### Identifying which of the crystals that contain magnesium meets a set band gap

This search looked for a crystal among 8 crystals that contain magnesium whose band gap was 4.340 eV to within 0.200 eV. Each candidate was calculated separately with HSE06 in the unnamed plane-wave code. Structural relaxation had been done earlier with PBEsol, and those structures were used as input. The candidates and their known mean atomic mass were as follows.

| candidate | mean atomic mass (u) |
|---|---|
| MgZnO2 (C2/m) | 30.4 |
| MgHfO3 (R3c) | 50.2 |
| Mg5Zn3Se8 (R3m) | 59.3 |
| MgAlInO4 (R3m) | 32.9 |
| MgGeO3 (R-3) | 29.0 |
| MgS (NiAs type) | 28.2 |
| MgCd2HgTe4 (I-4) | 120.0 |
| Li4MgZnSiGeO8 (Pm) | 21.6 |

Candidates were picked using a trend seen in earlier results for crystals that contain magnesium, where those with a higher mean atomic mass mostly showed a smaller band gap.

1. MgZnO2 was calculated first and gave 4.056 eV.
2. Since the last result fell short of the target, MgS was tried next, as its mean atomic mass of 28.2 u was lower. It gave 4.483 eV.

Its result lay close enough to the target of 4.340 eV, so this was the crystal that was looked for.